Which of 12 crystals that contain chlorine has a Fermi velocity of 3.72 ×10⁵ m/s, within 0.10 ×10⁵ m/s? The Fermi velocity is calculated for one candidate at a time with PBE in Quantum ESPRESSO 7.5.

For all candidates the mean atomic mass is known in advance.

```
candidate	structure	mean atomic mass (u)
BaHfGeCl	R3m	106
LiInAsCl	P-6m2	58
MgCuPCl	P4/mmm	39
Cd2AsCl	R-3m	84
NaInPCl	P-6m2	51
CdHgSbCl	P3m1	118
Mn2NCl	R-3m	40
In2PCl	R-3m	74
ZrHClO	Pmm2	36
BaHfSiCl	R3m	95
TiHClO	Pmm2	25
VClF2	P4/mmm	31
```

Earlier results on crystals that contain chlorine give a trend. Where the mean atomic mass is higher, the Fermi velocity is mostly higher. The choice of candidate follows it.

The search starts with BaHfGeCl. The result is 3.45 ×10⁵ m/s.

That is too low. The next candidate has a higher mean atomic mass. It is CdHgSbCl, at 118 u, and it gives 3.65 ×10⁵ m/s.

This crystal meets the target of 3.72 ×10⁵ m/s. The search stops here.